The question is at which share of Al replaced by Ge the distance to the site's neighbours of Al6Ni3PtRu2 (P4/mmm) reaches 2.80 Å, within 0.01 Å. I answered it with r2SCAN+SOC calculations in the unnamed plane-wave code. We can only run at 0, 4.17, 8.33 and 16.67 %, which means the closest match among those is the best we can report.

Starting at 0 %, the result is 2.73 Å. Since the first run used an extreme setting and its value was too low, the search can only move one way from there. The next run, with 8.33 %, gave 2.75 Å.

That moved the right way but not far enough, so the next run is further on, at 16.67 %. It gives 2.80 Å. That meets the target: 16.67 % gives 2.80 Å, against 2.80 Å, after three runs.